### The volume per atom of Ga2SbAs (R3m) as a function of strain along [1-100] under uniaxial stress

We search for the strain along [1-100] under uniaxial stress that brings the volume per atom of Ga2SbAs (R3m) to 26.46 Å³, with a tolerance of 0.02 Å³. Each run uses PBE in VASP 6.6.1. Only the settings -3, -2, -1 and 0 % are available for runs.

The first run, at 0 %, gives 26.88 Å³. It is known that stretching a crystal usually gives it more volume. The value so far is too high, so the next run uses −2 %, with a result of 26.59 Å³.

A straight line through the last two points hits the target at about −2.9 %. At −3 %, the closest available, we obtain 26.46 Å³. This falls within the tolerance. The search is complete after three runs.

For reference, the runs described so far appear below in the order they were made.

```json
[
  {"strain (%)": 0, "volume per atom (Å³)": 26.88},
  {"strain (%)": -2, "volume per atom (Å³)": 26.59},
  {"strain (%)": -3, "volume per atom (Å³)": 26.46}
]
```